We search for the biaxial strain in the (10-10) plane that brings the minimum direct gap of MgTe (wurtzite) to 1.88 eV within 0.03 eV, using PBEsol in FLEUR. We can run calculations only at 0, +1.5, +3 and +4.5 %.

We start at 0 % and obtain 2.38 eV. The search opens at the extreme end of the range, and the result there is too high. That leaves settings on one side only. We run +3 % next and obtain 2.06 eV. A linear estimate from the last two results points to roughly +4.7 %, so the next run goes to +4.5 %, the closest available setting, and returns 1.87 eV. That meets the target of 1.88 eV within the tolerance, and the search stops.

The table below lists every run described above, in the order we made them.

```
strain (%)  minimum direct gap (eV)
0                              2.38
3                              2.06
4.5                            1.87
```